Choice of biaxial strain in the (0001) plane for a target mean nearest-neighbour distance of Al5Co2 (P6_3/mmc)

The mean nearest-neighbour distance of Al5Co2 (P6_3/mmc) should reach 2.440 Å, within 0.001 Å. The biaxial strain in the (0001) plane needed for this is found by MEAM calculations in LAMMPS 22 Jul 2025. Results can be obtained for 0, +0.8, +1.6 and +2.4 %, but not for intermediate or other settings.

We start at 0 % and obtain 2.418 Å. As the value is too low and stretching a crystal usually moves its atoms apart, the next run uses +0.8 %. The result is 2.429 Å.

A straight line through the last two runs reaches the target at about +1.60 %. The nearest available setting, +1.6 %, gives 2.440 Å. This is within tolerance of the target, 2.440 Å, and the search ends after three runs.

All runs described above, in the order performed:

```
strain (%),mean nearest-neighbour distance (Å)
0,2.418
0.8,2.429
1.6,2.440
```